We search 14 crystals that contain iridium for a mean nearest-neighbour distance of 2.4665 Å, within 0.0100 Å. Each candidate needs its own calculation. These use PET-OMat-S in UPET. Each candidate comes with a known mean atomic mass. Here are the values.

```
candidate       structure  mean atomic mass (u)
Pt3IrSi3Ge             Pm                116.79
CoIrRuSi6            I4mm                 57.86
IrRuSi4            P4/mmm                 67.61
Co2AgIr            P4/mmm                104.49
NiIr2           CdI2 type                147.71
AlCuIr       half-Heusler                 94.25
AlAuIr3B7              Pm                 73.02
PtIr3Ge4               Pm                132.78
Pd3Pt2IrGe3            Pm                124.39
AgIrW2               Pmm2                166.94
AuIrS2               R-3m                113.33
MnAl2Pt4Ir           R-3m                135.18
Ir2SiGe            P2_1/m                121.29
Ni2AuIr              Pmmm                126.64
```

Earlier results for crystals that contain iridium show a trend. Those with a higher mean atomic mass mostly have a larger mean nearest-neighbour distance. We use this to choose the next candidate.

We start with AlAuIr3B7. The result is 1.9997 Å.

The last result is too low. We therefore try NiIr2, whose mean atomic mass of 147.71 u is higher. This gives 2.5953 Å.

A linear estimate from the last two results points to a mean atomic mass near 131.56 u. The closest remaining candidate is PtIr3Ge4 (132.78 u). The result is 2.5004 Å.

The last two results give a linear estimate. The target should lie at a mean atomic mass of about 127.45 u. Among those left, Ni2AuIr is closest at 126.64 u. It yields 2.5757 Å.

Against the rule of thumb, Ni2AuIr moved the result away from the target. So the mean atomic mass does not explain everything. The search continues. We are above the target. Next is Co2AgIr, with a lower mean atomic mass of 104.49 u. Its result is 2.6563 Å.

The result for Co2AgIr moved away from the target. This goes against the rule of thumb. So the mean atomic mass is not all that counts. We continue the search. We are above the target. Next is AlCuIr, with a lower mean atomic mass of 94.25 u. Its result is 2.4627 Å.

The result is close enough to the target. This crystal is the answer.